For FeBr2 (single layer), we search for the biaxial strain in its plane that brings the density of states near the Fermi level to 0.90 states/eV per atom within 0.01 states/eV per atom. Each run is a PBEsol calculation in VASP 6.6.1. Keep in mind that calculations can be run only at 0, +1, +2 and +3 %, so the answer has to be one of these settings.

A first run at 0 % yields 0.85 states/eV per atom. Because the first run already sat at the end of the range and came out too low, every remaining setting lies on one side of it. We therefore continued with +2 % and obtained 0.94 states/eV per atom. Drawing a straight line through the last two results, we expect the target at about +1.1 %. The nearest setting we can use is +1 %, and it gives 0.89 states/eV per atom. The result lies within the tolerance, which completes the search after three runs.